Picking one of the films with (101) faces by its minimum direct gap

Which of 9 films with (101) faces reaches a minimum direct gap of 1.33 eV, within 0.10 eV? We compute candidates one by one using r2SCAN in VASP.

Earlier calculations supply the mean nearest-neighbour distance of the candidates. They appear in the following table.

| candidate | crystal structure | film | mean nearest-neighbour distance (Å) |
|---|---|---|---|
| ZnGa2S4(101) | I-42m | 4.7 Å | 2.18 |
| CaWO4(101) | I4_1/a | 14.2 Å | 1.89 |
| TlS(101) | I4/mcm | 5.1 Å | 2.69 |
| Bi2TeO2(101) | I4/mmm | 7.6 Å | 2.34 |
| NaReO4(101) | I4_1/a | 9.8 Å | 1.85 |
| TlSe(101) | I4/mcm | 8.1 Å | 2.75 |
| RbInTe2(101) | I4/mcm | 8.5 Å | 2.98 |
| MgF2(101) | rutile | 7.7 Å | 1.94 |
| InTlTe2(101) | I4/mcm | 10.9 Å | 2.91 |

Among films with (101) faces, a larger mean nearest-neighbour distance mostly goes with a smaller minimum direct gap, according to earlier results. The search uses this to pick candidates.

1. We start with Bi2TeO2(101) and get 1.59 eV.
2. The result lies above the target. Next is TlS(101), whose mean nearest-neighbour distance is larger (2.69 Å), and it yields 1.75 eV.
3. TlS(101) breaks the expected trend and moves the value away from the target. We note that the mean nearest-neighbour distance is not everything and continue. We need a lower value and turn to TlSe(101), with a larger mean nearest-neighbour distance of 2.75 Å. It returns 1.34 eV.

That settles it. This crystal is the one sought, found after three runs.